# The strain along [0001] under uniaxial stress at which Ga2InN3 (R3) reaches a chosen minimum direct gap

Using PBEsol in VASP, we calculate the minimum direct gap of Ga2InN3 (R3) at several values of the strain along [0001] under uniaxial stress until it reaches 0.86 eV, within 0.01 eV. Calculations are available only at -0.8, 0, +0.8 and +1.6 %, so the answer has to be chosen from among these settings.

A first calculation at 0 % yields 0.82 eV. The value is below the target, but one run alone does not show the direction, so we try +0.8 % next and obtain 0.77 eV. Drawing a straight line through the last two results, we expect the target near −0.64 %. We therefore run at −0.8 %, the closest available setting, and obtain 0.87 eV. With this result inside the tolerance, the search is finished.